**Biaxial strain in the (10-10) plane as a means of setting the volume per atom of LiMnS2 (R-3m)**

At what biaxial strain in the (10-10) plane does the volume per atom of LiMnS2 (R-3m) reach 16.10 Å³, within 0.02 Å³? We answer this with PBE calculations in GPAW 26.7.0. Runs are limited to -2.25, -1.5, -0.75 and 0 %, and no intermediate settings are available.

Starting at 0 %, we obtain 16.26 Å³. So far the value is too high. It is known that stretching a crystal usually gives it more volume. The search therefore moves to −1.5 %, which gives 15.95 Å³. From the last two runs, a linear estimate puts the target at roughly −0.77 %. The run at −0.75 %, the nearest available setting, gives 16.10 Å³. This lies within the tolerance, and the search is complete after three runs in total.

The runs described above are listed in the table below in the order in which they were carried out.

| strain (%) | volume per atom (Å³) |
|---|---|
| 0 | 16.26 |
| −1.5 | 15.95 |
| −0.75 | 16.10 |